This search seeks the isotropic strain at which the volume per atom of PbSe (rock salt) equals 34.84 Å³ within 0.20 Å³, computed with PBE in the unnamed code. Calculations are available only at 0, +0.73, +0.93 and +4.95 %.

The first run, at 0 %, gives 30.05 Å³. The current value is too low, and a stretched lattice has more volume per atom. The search therefore moves to +0.93 %, with 30.89 Å³. A straight line through the last two runs reaches the target at about +5.30 %. The nearest available setting, +4.95 %, gives 34.73 Å³. This meets the target of 34.84 Å³ within tolerance, ending the search after three runs.